**Searching crystals that contain mercury for a chosen lattice thermal conductivity at 300 K**

There are 13 crystals that contain mercury to choose from, and the one wanted has a lattice thermal conductivity at 300 K of 1.03 W/(m K), to within 0.07 W/(m K). Its lattice thermal conductivity at 300 K is found by calculations with r2SCAN in VASP 6.6.1, done for one candidate after another. The table below lists the known mean atomic mass for each of the candidates.

```json
[
  {"candidate": "MgZnHgS3", "structure": "P3m1", "mean atomic mass (u)": 64.41},
  {"candidate": "ZnBeHgS3", "structure": "P3m1", "mean atomic mass (u)": 61.86},
  {"candidate": "Zn2HgSe2S", "structure": "Imm2", "mean atomic mass (u)": 86.89},
  {"candidate": "ZnHgS2", "structure": "P-4m2", "mean atomic mass (u)": 82.52},
  {"candidate": "HgTe", "structure": "zinc blende", "mean atomic mass (u)": 164.09},
  {"candidate": "HgCdTe2", "structure": "P3m1", "mean atomic mass (u)": 142.05},
  {"candidate": "MgHgTe2", "structure": "I-42d", "mean atomic mass (u)": 120.02},
  {"candidate": "MgHgS2", "structure": "I-42d", "mean atomic mass (u)": 72.25},
  {"candidate": "ZnHg3S4", "structure": "P-43m", "mean atomic mass (u)": 99.42},
  {"candidate": "MgHgTe2", "structure": "P3m1", "mean atomic mass (u)": 120.02},
  {"candidate": "Zn3HgS4", "structure": "P-43m", "mean atomic mass (u)": 65.62},
  {"candidate": "CaHgF4", "structure": "P4/nmm", "mean atomic mass (u)": 52.78},
  {"candidate": "Zn2HgS3", "structure": "R3m", "mean atomic mass (u)": 71.25}
]
```

Earlier results for crystals that contain mercury show that those with a higher mean atomic mass mostly have a lower value of the lattice thermal conductivity at 300 K. This was used to guide the choice of candidates.

Starting with ZnBeHgS3, the lattice thermal conductivity at 300 K comes out as 2.40 W/(m K).

The value is too high. The next choice is therefore MgHgTe2 (I-42d), which has a higher mean atomic mass of 120.02 u, and its result is 1.03 W/(m K).

This matches the target of 1.03 W/(m K) within the tolerance, so the search among the crystals ends here.